This search looks for a crystal with a formation energy of −2.7820 eV/atom, within 0.0900 eV/atom, among 13 crystals that contain zirconium. The formation energy is calculated with r2SCAN in VASP 6.6.1, one candidate at a time. For each candidate, the mean nearest-neighbour distance is already known from earlier calculations. The table shows these values.

```json
[
  {"candidate": "ZrTiGe", "structure": "R3m", "mean nearest-neighbour distance (Å)": 2.562},
  {"candidate": "Zr4CrN5", "structure": "I4/m", "mean nearest-neighbour distance (Å)": 2.214},
  {"candidate": "PbZrO3", "structure": "P4mm", "mean nearest-neighbour distance (Å)": 2.133},
  {"candidate": "BaNaZrBiO6", "structure": "P4/nmm", "mean nearest-neighbour distance (Å)": 2.238},
  {"candidate": "Zr2SiGe", "structure": "Pmmm", "mean nearest-neighbour distance (Å)": 2.738},
  {"candidate": "Zr2HfTiS8", "structure": "C222", "mean nearest-neighbour distance (Å)": 2.469},
  {"candidate": "Mg2ZrHfO6", "structure": "Fm-3m", "mean nearest-neighbour distance (Å)": 2.192},
  {"candidate": "ZrHfCo2Ni2Si4", "structure": "C2/m", "mean nearest-neighbour distance (Å)": 2.358},
  {"candidate": "Zr4TiC2N3", "structure": "I4/mmm", "mean nearest-neighbour distance (Å)": 2.230},
  {"candidate": "Zr2HfTiSi8", "structure": "Amm2", "mean nearest-neighbour distance (Å)": 2.540},
  {"candidate": "ZrHfTi2N4", "structure": "Cccm", "mean nearest-neighbour distance (Å)": 2.179},
  {"candidate": "Zr2TiMoN4", "structure": "I-4m2", "mean nearest-neighbour distance (Å)": 2.179},
  {"candidate": "ZrSe", "structure": "NiAs type", "mean nearest-neighbour distance (Å)": 2.755}
]
```

For crystals that contain zirconium, earlier results show a trend. Where the mean nearest-neighbour distance is larger, the formation energy is mostly higher. The choice of candidates follows this trend. Candidate one is Zr2SiGe. It yields −0.6024 eV/atom. This result is too high. The next candidate therefore has a smaller mean nearest-neighbour distance. It is ZrHfTi2N4, with a mean nearest-neighbour distance of 2.179 Å. Its result is −1.9516 eV/atom. The result lies above the target. The search moves to a smaller mean nearest-neighbour distance. The next candidate is PbZrO3, with 2.133 Å. It yields −2.7767 eV/atom. The sought crystal has been found. No further candidates are checked.